**Finding the biaxial strain in the (0001) plane that gives a target density of states near the Fermi level for TaNbCo6 (P-6m2)**

The aim is the biaxial strain in the (0001) plane at which TaNbCo6 (P-6m2) has a density of states near the Fermi level of 0.918 states/eV per atom (tolerance 0.002 states/eV per atom). Runs were done with PBE in SIESTA 5.4.2. The input structures are PBEsol-relaxed. There are no runs outside -2.4, -1.2, 0, +1.2 and +2.4 %, so intermediate settings cannot be checked.

A first run at 0 % yields 0.941 states/eV per atom.

That is too high, and one run does not show which direction helps, so I ran +1.2 % as well: 0.977 states/eV per atom.

A straight-line estimate through the last two runs gives about -0.8 %. Running the nearest setting, -1.2 %, yields 0.922 states/eV per atom.

The change was in the right direction but too small. A run at -2.4 % gives 0.918 states/eV per atom.

That meets the target: -2.4 % gives 0.918 states/eV per atom, after four runs.